Goal: a minimum direct gap of 1.53 eV for Li2NbBiO6 (R-3), within 0.01 eV, by varying the biaxial strain in the (0001) plane. All runs use PBE in VASP 6.6.1. Calculations can be run at -1, -0.5, 0, +0.5 and +1 % and at no other settings.

Run 1 at +1 %: 1.47 eV. The first run used an end of the available range and gave a value below the target. Only settings on one side remain, so +0.5 % is run next. It gives 1.50 eV. Drawing a straight line through the last two runs puts the target at about 0.00 %. The run at 0 %, nearest to it, gives 1.53 eV. The result lies within the tolerance of the target, and the search stops after three runs.